The question is which share of Zr replaced by Nb gives ZrC (rock salt) a Debye temperature of 754.3 K, to within 1.0 K. I answered it with PBEsol calculations in VASP 6.6.1. Runs are only available at 0, 25, 50 and 100 %.

The first run, at 25 %, gives 735.7 K. That falls short, and the direction isn't clear from one run. At 50 % I get 752.4 K. Not far enough yet. Going further, to 100 %, gives 757.2 K. Neither 50 % nor 100 % gets within the tolerance of the target, although 754.3 K lies between their results and no setting exists between them. 50 % is closest with 752.4 K, and interpolating between the two gives about 70 %.